Target: a uniaxial stress of -11.0 GPa for TaVWN3 (Amm2), within 1.0 GPa. The strain along [001] under uniaxial stress is varied. Runs use PET-OMat-S in UPET 0.3.1. Runs are available only at -2.4, -1.2, +1.2 and +2.4 %.

Starting at -2.4 % gives -14.0 GPa.

The value so far is too low. Since more stretching needs more tensile stress, the next setting is -1.2 %. It gives -6.9 GPa. Result: no setting found. The target, -11.0 GPa, sits between the values for the neighbouring settings -2.4 % and -1.2 %. -2.4 % is nearest with -14.0 GPa. A linear estimate places -11.0 GPa at about -1.9 %.